This section records a search among 13 crystals that contain niobium for one with a shear modulus of 219 GPa, with a tolerance of 5 GPa. Candidates are calculated one after another with PET-OMat-S using UPET 0.3.1.

Previous calculations give the volume per atom for each of the candidates. These values are set out in the table that follows.

| candidate | structure | volume per atom (Å³) |
|---|---|---|
| Nb3AlC2N2 | Cm | 11.0 |
| Hf2TaNbC4 | C2/m | 11.9 |
| Nb2AlCoS2 | Pm | 15.5 |
| Nb3Co6CuW3 | Cm | 13.4 |
| TaNbSi2 | Immm | 15.9 |
| ZrNb2CN2 | Imm2 | 11.6 |
| Ta3NbW2C6 | P-62m | 11.2 |
| TiNbCo4 | R3m | 12.4 |
| TaNbAl10Pt4 | Cmmm | 15.5 |
| ZrTiNb2B8 | Cmmm | 9.4 |
| NbWMo2 | P2/m | 16.4 |
| NbAl10W | P312 | 15.8 |
| NbAg2BiO6 | R-3 | 13.4 |

Earlier results for crystals that contain niobium show that those with a larger volume per atom mostly have a lower shear modulus. This trend, which holds for crystals that contain niobium, guides the choice of candidates.

The first candidate is NbWMo2, with a shear modulus of 96 GPa. That falls short, so the next candidate is Nb3AlC2N2, with a smaller volume per atom of 11.0 Å³. The calculation gives 108 GPa. Since the result falls short of the target, ZrTiNb2B8 is chosen next for its smaller volume per atom of 9.4 Å³. Its value is 216 GPa. Being within the tolerance, this crystal satisfies the search, and no further candidates are examined.